The question is at which thickness of a film with (10-10) faces the work function of Zr2AlN (P6_3/mmc) reaches 3.88 eV, within 0.01 eV. I answered it with PBEsol calculations in GPAW. The only settings I can do runs at are 5.6, 8.4, 11.2 and 14 Å.

At 5.6 Å the first calculation gives 4.10 eV. With the first run placed at one end of the range of settings and its result too high, all remaining candidates lie on a single side. Among them, 8.4 Å comes next, and it gives 3.92 eV. That step went the right way but not far enough, so I went further, to 11.2 Å. It gives 3.87 eV. With 3.87 eV at 11.2 Å, the target of 3.88 eV is met after three runs.